The question here is which of 13 films that contain phosphorus has an electron affinity of 3.70 eV, within 0.05 eV. I calculated the electron affinity for one candidate at a time with r2SCAN+rVV10 in VASP. I took the structures from an earlier relaxation with PBEsol.

Earlier calculations provide the following values of the band gap for the candidates.

\begin{tabular}{lrrr}
\hline
candidate & crystal structure & film & band gap (eV) \\
\hline
Ga2In2SbAsP2(11-20) & – & 8 Å, Sb at the surface & 1.508 \\
In2SbP(11-20) & P3m1 & 8.7 Å & 1.374 \\
GaInAsP(11-20) & – & 8 Å, As at the surface & 1.694 \\
AlGaInP3(010) & Imm2 & 4.0 Å & 2.028 \\
Mg2PCl(11-20) & P-6m2 & 11.2 Å & 1.988 \\
ScPO4(110) & I4\_1/amd & 7.0 Å & 4.720 \\
Al2SbP(11-20) & R3m & 10.3 Å & 0.597 \\
Ga2In2AsP2N(11-20) & – & 8 Å, N at the surface & 1.304 \\
In5Sb2P3(110) & – & 10 Å, Sb at the surface & 0.463 \\
In3As2P(11-20) & P3m1 & 8.5 Å & 1.319 \\
GaInSbP(11-20) & P3m1 & 8.4 Å & 1.135 \\
In5P3N2(110) & – & 10 Å, N at the surface & 0.189 \\
AlGa4As4P(100) & I-4m2 & 8.0 Å & 1.272 \\
\hline
\end{tabular}

Earlier results for films that contain phosphorus show that those with a larger band gap mostly have a smaller electron affinity, and I used this to guide the choice.

A first calculation for In2SbP(11-20) gave 3.79 eV. This is too high, so I turned to a crystal with a larger band gap: Ga2In2SbAsP2(11-20), whose band gap is 1.508 eV. It gave 3.74 eV. With this result inside the tolerance, this crystal is the one sought, found after two runs.